Take 12 crystals of space group F-43m that contain molybdenum. We're looking for a maximum zone-centre phonon frequency without LO shift of 381.3 cm⁻¹, to within 20.0 cm⁻¹. We compute one candidate at a time, with PET-OMat-S in UPET. What we know going in is the mean atomic mass of every candidate:

```
candidate   mean atomic mass (u)
ErNbMo4                    107.3
HfCo4Mo                     85.0
CaLaTlMoO6                  57.5
LaTlCdMoO6                  64.8
TiCoNiMo                    65.4
TaCo4Mo                     85.4
TiAlWMo                     88.7
BeMoO4                      28.2
ScTaMo4                    101.6
ZrTiIrMo                   106.8
TiNiWMo                     96.6
TiCo4Mo                     63.3
```

For crystals of space group F-43m that contain molybdenum, a higher mean atomic mass mostly goes with a lower maximum zone-centre phonon frequency without LO shift. That is what earlier results show. So it guides our choice.

For ZrTiIrMo, the maximum zone-centre phonon frequency without LO shift is 238.2 cm⁻¹. That's our starting point. The value is too low, so we move to a lower mean atomic mass. We take TiAlWMo (88.7 u) and get 329.1 cm⁻¹. From the last two points, a straight line gives a mean atomic mass of roughly 78.3 u. HfCo4Mo is closest among the rest, at 85.0 u. We get 340.2 cm⁻¹. Below target. Next is TiCoNiMo, whose mean atomic mass is lower, at 65.4 u. We get 233.8 cm⁻¹. That's the wrong way for TiCoNiMo, even though the rule of thumb said otherwise. So the mean atomic mass isn't everything. The search goes on. Since the value falls short of the target, a candidate with a lower mean atomic mass is chosen, namely CaLaTlMoO6 (57.5 u). The calculation yields 794.2 cm⁻¹. A linear estimate from the last two results says: mean atomic mass near 63.3 u. The nearest candidate left is TiCo4Mo, with 63.3 u. Result: 377.4 cm⁻¹. Good. This is the crystal we wanted.